Screening crystals that contain oxygen by Debye temperature

Which of 11 crystals that contain oxygen has a Debye temperature of 480.2 K, to within 7.0 K? We calculate the Debye temperature one candidate at a time with MACE-MPA-0+D3(BJ) in MACE 0.3.16.

We already know the mean atomic mass of all candidates. It is listed here.

| candidate | structure | mean atomic mass (u) |
|---|---|---|
| ScAlCu2O4 | C2/m | 32.9 |
| SnSiO4 | P2_1 | 35.1 |
| Ba2ZrHf3Sn2O12 | Cm | 66.5 |
| Sr4MgZnB4O12 | C2/m | 30.7 |
| Mg3Zn4O7 | Imm2 | 31.9 |
| HfO2 | P2_1/c | 70.2 |
| Hf4As2BrClO4 | P1 | 86.9 |
| Sr2Ta2O7 | Fd-3m | 59.0 |
| Sr2LuFeO6 | Fm-3m | 50.2 |
| ZrHfSiGeO8 | I-4m2 | 41.5 |
| BaSr2Hf3O9 | P-3m1 | 66.1 |

Earlier results for crystals that contain oxygen show that those with a higher mean atomic mass mostly have a lower Debye temperature. This guides the choice of candidates.

1. The search begins with ScAlCu2O4. Its calculated Debye temperature is 519.3 K.
2. The result is above the target. Next is ZrHfSiGeO8, with a higher mean atomic mass of 41.5 u, which gives 564.0 K.
3. The result for ZrHfSiGeO8 moved away from the target, against the rule of thumb. So the mean atomic mass is not all that counts. We continue the search. Since the value is too high, we move to Sr2Ta2O7, which has a higher mean atomic mass (59.0 u). The result is 479.8 K.

This is the crystal we were after, which ends the search after three runs.